The aim is to find the strain along [11-20] under uniaxial stress that brings the volume per atom of MoTe2 (P6_3/mmc) to 25.85 Å³, to within 0.01 Å³. Calculations use rev-vdW-DF2 in Quantum ESPRESSO. Any run has to use one of 0, +0.5, +1 and +1.5 %.

At +1 %, the first result is 25.77 Å³.

So far the result is too low. Given that stretching a crystal usually gives it more volume, +1.5 % is the natural next step, and it gives 25.85 Å³.

This lies within the tolerance of the target, so the search ends after two runs.